At which thickness of a film with (100) faces does the work function of Sc4InN5 (C2/m) reach 3.257 eV, within 0.010 eV? We answer this with PBE calculations in SIESTA. The crystal structures were relaxed beforehand with PBEsol. The available settings are 4.6, 9.2, 13.8 and 18.4 Å. No other settings can be run.

The search begins at 18.4 Å, which gives 3.027 eV. The search started at an end of the range. That result is too low. The remaining settings all lie on one side. We run 13.8 Å next and obtain 3.075 eV.

The direction was right, the step too short. We continue to 9.2 Å and get 3.130 eV. The step helped but was not enough. A run further on, at 4.6 Å, gives 3.259 eV. This is within the tolerance, so the search ends.